# Screening films that contain oxygen by minimum direct gap

Which of 8 films that contain oxygen has a minimum direct gap of 3.610 eV, within 0.100 eV? The minimum direct gap is calculated with PBE+D4 in CP2K 2026.2, one candidate at a time. For each candidate, the mean nearest-neighbour distance from earlier calculations is as follows:

| candidate | crystal structure | film | mean nearest-neighbour distance (Å) |
|---|---|---|---|
| Bi2SeO2(101) | I4/mmm | 3.7 Å | 2.3100 |
| Al2O3(0001) | R-3c | 4.3 Å | 1.7418 |
| Li2In2S3O(11-20) | – | 8 Å, O at the surface | 2.2102 |
| ZnO(10-10) | – | 8 Å, O at the surface | 1.9186 |
| CaSO4(110) | F-43m | 9.0 Å | 1.6053 |
| Bi2TeO2(101) | I4/mmm | 3.8 Å | 2.3548 |
| MgO(11-20) | P6_3/mmc | 5.2 Å | 2.0012 |
| KBrO3(11-20) | R3m | 5.9 Å | 1.9153 |

Within films that contain oxygen, earlier results indicate that the minimum direct gap is mostly smaller where the mean nearest-neighbour distance is larger. This guides which candidate comes next. Candidate one is Li2In2S3O(11-20), at 2.281 eV. The value falls short of the target, which points to a smaller mean nearest-neighbour distance. ZnO(10-10), with 1.9186 Å, gives 1.001 eV. Contrary to the rule, the result for ZnO(10-10) is further from the target. Other factors besides the mean nearest-neighbour distance play a part, and the search proceeds. Since the result lies below the target, CaSO4(110) comes next, with a smaller mean nearest-neighbour distance of 1.6053 Å. Its value is 3.949 eV. Above the target. Next is Al2O3(0001), whose mean nearest-neighbour distance is larger at 1.7418 Å, giving 3.583 eV. With this result, the crystal sought is found after four runs.